Objective: find the strain along [001] under uniaxial stress at which the minimum direct gap of LaLuO3 (Pnma) reaches 8.24 eV within 0.01 eV. Each run is a PBE0@PBE calculation in GPAW 26.7.0. Structural relaxation was performed separately, with PBEsol. Runs are available only at the following settings: 0, +1, +2 and +3 %.

Run 1, at 0 %: 8.28 eV. The initial run, at the outermost available setting, gave a value that is too high. One side of the range is left. +2 % is tried next and yields 8.18 eV. A straight line through the two most recent results crosses the target at approximately +0.8 %. Calculated at +1 %: 8.23 eV. This is within the tolerance, and the search ends.